At which biaxial strain in its plane does the minimum direct gap of ScTeCl (single layer) reach 1.53 eV, within 0.01 eV? We answer this with PBEsol calculations in SIESTA. Runs can be performed at 0, +1, +2 and +3 %, but not at any intermediate setting.

Starting at 0 %, we obtain 1.44 eV. Starting from an extreme setting, the first result came out too low. This leaves the settings on one side only, and the next run, with +1 %, yields 1.49 eV. The last two runs suggest, on a straight line, a setting of about +1.8 %. We use +2 % and get 1.53 eV. The result falls within the tolerance, and no further runs are needed.